We have been determining, by calculation with PBE in VASP 6.6.1, which strain along [010] under uniaxial stress gives GeSn3O8 (Immm) a minimum direct gap of 0.62 eV to within 0.01 eV. The set of settings we were able to run comprises -1.5, -0.75, 0, +0.75 and +1.5 % and nothing else.

At 0 %, the first calculation returned 0.65 eV.

The result lay too high. To learn which way to move, we ran a second calculation at -0.75 %, giving 0.68 eV.

A straight line through the last two runs reaches the target at about +0.75 %. The nearest available setting is +0.75 %, and the run there gave 0.62 eV.

The target of 0.62 eV is therefore met at +0.75 %, where the value is 0.62 eV, and three runs were needed to get there.